Out of 14 films that contain oxygen, which one has a minimum direct gap of 2.88 eV, to within 0.10 eV? I calculated the candidates one by one with PBE in VASP. The mean nearest-neighbour distance values below come from earlier calculations, one for each candidate.

\begin{tabular}{lrrr}
\hline
candidate & crystal structure & film & mean nearest-neighbour distance (Å) \\
\hline
Hf5Se2O8(001) & – & 13 Å, Se at the surface & 2.131 \\
Cs2O(11-20) & R-3m & 4.3 Å & 2.668 \\
Ga2Ge2O7(001) & C2/c & 13.9 Å & 1.779 \\
Sr2CuO3(010) & Immm & 8.0 Å & 2.117 \\
MgSnO2(100) & P4/nmm & 9.3 Å & 2.059 \\
Ce2ZrO6(10-10) & P-3m1 & 13.2 Å & 2.165 \\
YNbO4(110) & C2/c & 4.8 Å & 1.935 \\
LaScO3(001) & Pnma & 5.7 Å & 2.103 \\
Mg5ZnO6(100) & C2/m & 6.4 Å & 2.115 \\
SrCO3(010) & Pnma & 10.3 Å & 1.536 \\
Si2N2O(010) & Cmc2\_1 & 5.5 Å & 1.641 \\
MgZn3O4(11-20) & P3m1 & 6.6 Å & 1.927 \\
KCaCO3F(11-20) & P-6m2 & 12.9 Å & 1.786 \\
HfAl2CdO6(11-20) & P-3m1 & 6.8 Å & 1.881 \\
\hline
\end{tabular}

Among films that contain oxygen, the earlier results show a trend: a larger mean nearest-neighbour distance mostly comes with a smaller minimum direct gap. This tells us where to look.

Starting with Cs2O(11-20), the calculated minimum direct gap is 0.74 eV. Too low, so the next choice is Hf5Se2O8(001), whose mean nearest-neighbour distance is smaller at 2.131 Å. The result is 2.18 eV. A linear estimate based on the last two results points to a mean nearest-neighbour distance of around 1.870 Å. I took HfAl2CdO6(11-20), whose mean nearest-neighbour distance of 1.881 Å is closest, and got 2.20 eV. That is too low, so the next candidate should have a smaller mean nearest-neighbour distance: Ga2Ge2O7(001), with 1.779 Å. It gives 2.71 eV. That falls short, so the next candidate is Si2N2O(010), with a smaller mean nearest-neighbour distance of 1.641 Å. Its result is 2.74 eV. Since the result is too low, I moved to a crystal with a smaller mean nearest-neighbour distance, namely SrCO3(010) (1.536 Å), which gives 3.66 eV. To sum up the six runs: the results and the search rule point to a mean nearest-neighbour distance somewhere between 1.536 Å and 1.641 Å for the crystal we want. Looking through the candidates not yet tried, none has a mean nearest-neighbour distance in that interval. The best result so far remains 2.74 eV, for Si2N2O(010).